**Finding the share of Sr replaced by Ba at which SrAlSiH (P3m1) reaches a target lattice parameter c**

The task is to tune the share of Sr replaced by Ba for SrAlSiH (P3m1) until its lattice parameter c is 4.9129 Å, give or take 0.0100 Å. Each run is a PET-OMAD-S calculation in UPET 0.3.1. The available settings are 0, 33.3, 66.7 and 100 %. No other values can be run.

The first run is at 0 %. It gives 4.8045 Å. As the first run was made at an end of the range and fell short, there is just one direction left to explore. Trying 33.3 % gives 4.9105 Å. This meets the target of 4.9129 Å. The search took two runs.